**Setting the transverse speed of sound of SnSe (rock salt) by variation of share of Sn replaced by Ca**

The share of Sn replaced by Ca giving a transverse speed of sound of 3.005 km/s ± 0.040 km/s for SnSe (rock salt) is sought. Runs are made with PBEsol in VASP 6.6.1. The available settings are limited to 0, 25, 50, 75 and 100 %.

The search begins at 75 %, which gives 2.645 km/s. Result too low. A second setting, 50 %, is tested to fix the direction. It gives 2.406 km/s. Moving the other way, to 100 %, a value of 2.984 km/s is obtained. The result lies within the tolerance of the target, so the search was ended after three runs.